## Finding the biaxial strain in the (001) plane that gives RbCl (rock salt) a chosen electronic permittivity

The question is which biaxial strain in the (001) plane brings the electronic permittivity of RbCl (rock salt) to 2.426, within 0.006. Calculations with PBEsol in VASP answer it. The available settings are -3, -1.5, 0, +1.5 and +3 %. No others can be run.

First setting: 0 %. Result: 2.394.

That is too low. The direction is not yet clear, so a second run follows at -3 %. It gives 2.456.

The linear estimate from the last two runs is about -1.5 %. The closest setting on offer is -1.5 %. The result is 2.424.

This is close enough to 2.426. The search is complete.